9 crystals of space group R3m that contain chlorine are candidates. Target band gap: 4.0 eV, within 0.1 eV. Each is calculated in turn with r2SCAN in GPAW. The input structures are PBE relaxed structures.

The candidates, with mean atomic mass as already known:

| candidate | mean atomic mass (u) |
|---|---|
| InTlGeI3Cl3 | 97.7 |
| GaCuPCl | 49.9 |
| Tl2GeI3Cl3 | 107.6 |
| NaLiICl | 48.1 |
| CsGeCl3 | 62.4 |
| LiCuBrCl | 46.5 |
| Cs2IrI3Cl3 | 105.0 |
| Cs2PtI3Cl3 | 105.3 |
| Na3LiBrCl3 | 32.8 |

For crystals of space group R3m that contain chlorine, earlier results link a higher mean atomic mass mostly to a smaller band gap, which guides the next choice. InTlGeI3Cl3 first: 0.4 eV. The result is too low, so Na3LiBrCl3 follows, its mean atomic mass lower at 32.8 u. Result 5.1 eV. The last two results, joined by a straight line, reach the target at a mean atomic mass of approximately 48.0 u. The next candidate is therefore NaLiICl (48.1 u), giving 4.0 eV. It is within tolerance, so this is the crystal sought.